The aim is the biaxial strain in the (001) plane that brings the volume per atom of CoNi2PtSi4 (P2_1/m) to 12.694 Å³ within 0.010 Å³. The calculations use SevenNet-0 in SevenNet 0.13.0. Calculations are available only at -1.6, -0.8, 0, +0.8 and +1.6 %.

The first run, at 0 %, gives 12.836 Å³.

The value so far is too high. Since stretching a crystal usually gives it more volume, the next run used -1.6 %, which gave 12.690 Å³. This result lies within the tolerance, which ends the search after two runs.